Using MACE-MPA-0 in MACE 0.3.16, the maximum zone-centre phonon frequency without LO shift was calculated for one candidate at a time, to find which of 14 crystals of two elements reaches 279.66 cm⁻¹, within 6.00 cm⁻¹. For reference, here is the mean nearest-neighbour distance of every candidate, taken from previous calculations.

| candidate | mean nearest-neighbour distance (Å) |
|---|---|
| LaSm (R-3m) | 3.68 |
| W6Mo (R-3) | 2.75 |
| Ni2Ru3 (P-3m1) | 2.44 |
| CoGe (P2_13) | 2.39 |
| V3Ir (Pm-3n) | 2.45 |
| Cu5Pt (P2/m) | 2.57 |
| PtRu5 (P-3m1) | 2.67 |
| AgPt (WC type) | 2.80 |
| YSb (rock salt) | 3.11 |
| NbMo4 (I4/mmm) | 2.66 |
| ErCd (CsCl type) | 3.22 |
| InSn3 (Cu3Au type) | 3.39 |
| CuMo (P4/mmm) | 2.60 |
| Au3Bi (Fm-3m) | 3.01 |

Among crystals of two elements, a larger mean nearest-neighbour distance has mostly gone with a lower maximum zone-centre phonon frequency without LO shift in earlier results, and the search uses this.

The first candidate is LaSm, whose maximum zone-centre phonon frequency without LO shift comes out at 68.40 cm⁻¹. The value falls short, which points to a crystal with a smaller mean nearest-neighbour distance. Next is V3Ir (2.45 Å), giving 213.54 cm⁻¹. That is too low, so a crystal with a smaller mean nearest-neighbour distance comes next: CoGe, with a mean nearest-neighbour distance of 2.39 Å. It gives 277.41 cm⁻¹. So this is the crystal we were after, and no further candidates need checking.